For RbLaO2 (R-3m), the pressure is to be found at which the volume per atom equals 18.33 Å³ within 0.09 Å³. To this end, a series of calculations is performed in Quantum ESPRESSO 7.5 with AM05. Runs were possible at 0, 2.5, 5 and 7.5 GPa only, and the discussion below is confined to these settings.

The search begins at 0 GPa, where the result is 19.63 Å³. At 2.5 GPa, the calculation gives 18.95 Å³. This setting was selected because the preceding value was too high and because pressure lowers the volume per atom.

The straight line defined by the last two results crosses the target at roughly 4.8 GPa. The run at 5 GPa, the nearest setting, gives 18.38 Å³. With this result, the target of 18.33 Å³ is met within the tolerance, and the search concludes after three runs.

The entries below correspond to the runs just described and are given in the order of execution.

| pressure (GPa) | volume per atom (Å³) |
|---|---|
| 0 | 19.63 |
| 2.5 | 18.95 |
| 5 | 18.38 |